Cd2SeS (P-4m2): the biaxial strain in the (001) plane that gives a chosen mean nearest-neighbour distance

Goal: the biaxial strain in the (001) plane at which the mean nearest-neighbour distance of Cd2SeS (P-4m2) reaches 2.564 Å, within 0.001 Å. Calculations use PBEsol in VASP. The choice is limited to -0.75, 0, +0.75 and +1.5 %. Runs at other settings are not possible.

The search starts at 0 %, which gives 2.561 Å.

Current value: too low. Since stretching a crystal usually moves its atoms apart, the search moves toward +0.75 %. The run at +0.75 % gives 2.564 Å. The value is within the tolerance. The target was 2.564 Å. Runs made: two runs.